On the biaxial strain in the (110) plane required for a specified band gap in CsCl (CsCl type)

The aim is to determine the biaxial strain in the (110) plane at which the band gap of CsCl (CsCl type) reaches 4.920 eV to within 0.010 eV. The question is addressed through calculations with LDA in ABINIT 10.8.3. Runs were possible at -4.5, -3, -1.5 and 0 % only, and the discussion below is confined to these settings.

A first run is made at -4.5 %, yielding 4.754 eV. The value obtained at the extreme setting used first is too low. This leaves only the settings on one side to be examined, beginning with -3 %, for which the calculation gives 4.836 eV. A linear estimate based on the last two runs places the target near -1.5 %. The closest setting that can be used is -1.5 %, and there the result is 4.916 eV. With this result, the target of 4.920 eV is met within the tolerance, and the search concludes after three runs.